The uniaxial stress of InPO4 (Pnma) as a function of strain along [010] under uniaxial stress

The question is this. At which strain along [010] under uniaxial stress does the uniaxial stress of InPO4 (Pnma) reach -1.469 GPa, within 0.300 GPa? We answer it with calculations using LDA in CP2K. Runs can only be made at -2.4, -1.2, +1.2 and +2.4 %.

A first calculation at -2.4 % gives -3.313 GPa. Here the result is too low. Since more stretching needs more tensile stress, we can tell where to look rather than guess. The next run uses +1.2 %, and it yields 1.683 GPa. A straight line through the last two runs reaches the target at about -1.1 %. The nearest available setting is -1.2 %, which gives -1.625 GPa. This is within the tolerance of the target, so the search ends after three runs.